Finding the biaxial strain in the (10-10) plane at which AlB2AsP2 (P3m1) attains a chosen volume per atom

The aim here is to find at which biaxial strain in the (10-10) plane the volume per atom of AlB2AsP2 (P3m1) comes to 15.274 Å³, within 0.030 Å³. I answer this with r2SCAN calculations in the unnamed plane-wave code. Calculations can be carried out only at the following settings: 0, +1, +2 and +3 %.

I started the search at 0 %, which gave 15.057 Å³.
Given that stretching a crystal usually gives it more volume, and that the value so far was too low, the appropriate next setting was +1 %. At this setting I found 15.275 Å³.
With this value inside the tolerance, I stopped the search after two runs in total.